Finding a crystal with a chosen Debye temperature among crystals that contain oxygen

The task is to pick, from 14 crystals that contain oxygen, a crystal whose Debye temperature is 389.90 K, give or take 20.00 K. Each candidate is calculated in turn with MACE-MPA-0, using MACE 0.3.16.

We already know the mean atomic mass of every candidate. It is shown in the table below.

\begin{tabular}{lr}
\hline
candidate & mean atomic mass (u) \\
\hline
Ce2CoO4 (I4/mmm) & 58 \\
MgO (zinc blende) & 20 \\
CaAg2O2 (C2/c) & 58 \\
PdO2 (I4\_1/amd) & 46 \\
ZnGa2In2CdO8 (Pm) & 48 \\
CsBiO2 (R-3m) & 93 \\
Ca12SiSn3O4 (Im-3m) & 46 \\
Ba2TiPbO6 (Fm-3m) & 63 \\
IrRuO4 (I4\_1md) & 60 \\
Ca8Bi3PO2 (Amm2) & 72 \\
Mg3Cd4O7 (R3m) & 45 \\
In2PbO4 (Cc) & 72 \\
ZrTiN2O (Cc) & 37 \\
Mg5ZnO6 (Cmmm) & 24 \\
\hline
\end{tabular}

Let us use what is already known about crystals that contain oxygen. For these crystals, earlier results show that a higher mean atomic mass mostly comes with a lower Debye temperature, and this helps us decide which candidate to try.

To begin, we calculate In2PbO4 and obtain a Debye temperature of 190.34 K.

Too low, so next comes ZnGa2In2CdO8 with a lower mean atomic mass of 48 u, giving 391.21 K.

That is within the tolerance, which means we have found the crystal we wanted.